Among 15 crystals of space group Cm, a formation energy of -0.8713 eV/atom (tolerance 0.1000 eV/atom) is sought. Each candidate is calculated in turn with MACE-MPA-0 using MACE. Earlier calculations give the volume per atom of each candidate:

```
candidate    volume per atom (Å³)
Si5Ge6Sn                     22.8
Ge13C3                       18.4
MgZn5O6                      12.4
Al6AsPN4                     13.5
Sc2Ge2Te4Se                  28.3
AlInAsP                      24.8
Ta4Nb2C3                     14.0
AlGaIn3As5                   27.1
ZrNb2MoN4                    11.1
Ba3HfTi2O9                   13.9
La3LuO6                      15.8
CrWP4                        14.0
Al3Sb3As4P2                  24.5
Zn4Se3O                      20.3
ScAl4Ga3N8                   11.5
```

For crystals of space group Cm, previous results link a larger volume per atom to a higher formation energy in most cases, which informs the next choice.

The search starts with Ba3HfTi2O9, which gives -3.3212 eV/atom. To bring the value up, AlGaIn3As5 is taken next, with a larger volume per atom of 27.1 Å³. It gives -0.2993 eV/atom. The straight line through the last two results reaches the target at a volume per atom of about 24.6 Å³, and Al3Sb3As4P2 (24.5 Å³) is closest among those left. It gives -0.1282 eV/atom. The result for Al3Sb3As4P2 lies further from the target, although the volume per atom suggested otherwise. The search continues with this in mind. Since the value is above the target, a candidate with a smaller volume per atom follows: Zn4Se3O, at 20.3 Å³. Result: -0.8210 eV/atom. It matches the target of -0.8713 eV/atom. Search complete after four runs.